**Which of the crystals of space group Cmcm has the wanted longitudinal speed of sound?**

The task is to find, among 12 crystals of space group Cmcm, one with a longitudinal speed of sound of 5.010 km/s, within 0.100 km/s. Candidates are calculated one after another with SevenNet-0 in SevenNet 0.13.0.

The volume per atom of each candidate is known from earlier calculations and is listed in the table below.

| candidate | volume per atom (Å³) |
|---|---|
| Hf3Pd2Si3 | 16.76 |
| MgHf2O5 | 13.50 |
| TiAl2O5 | 10.47 |
| Ni2W | 12.41 |
| Ca4BiSbO | 26.57 |
| CaRuO3 | 11.51 |
| Ti2GaFeCo2 | 13.00 |
| CdAl2O4 | 9.79 |
| Rh2W | 14.61 |
| GdCN2F | 12.49 |
| ThNaCuS3 | 22.94 |
| Hf3Pt2Si3 | 16.93 |

For crystals of space group Cmcm, earlier results suggest that the longitudinal speed of sound is mostly lower where the volume per atom is larger. We use this as a guide. ThNaCuS3 is the first candidate. Its result is 3.245 km/s. This is too low, so we move to a crystal with a smaller volume per atom: Hf3Pt2Si3, with 16.93 Å³. It gives 4.130 km/s. A linear estimate from the last two results places the target near a volume per atom of 10.95 Å³. The nearest remaining candidate is TiAl2O5 (10.47 Å³), which yields 9.005 km/s. From a straight line through the two most recent results, the target corresponds to a volume per atom of about 15.76 Å³. The closest remaining crystal is Hf3Pd2Si3 (16.76 Å³), with a result of 4.560 km/s. We next take Rh2W, whose volume per atom of 14.61 Å³ is closest to the linear estimate of 16.12 Å³ from the last two results. It gives 5.006 km/s. This crystal therefore meets the target of 5.010 km/s, and the search is complete.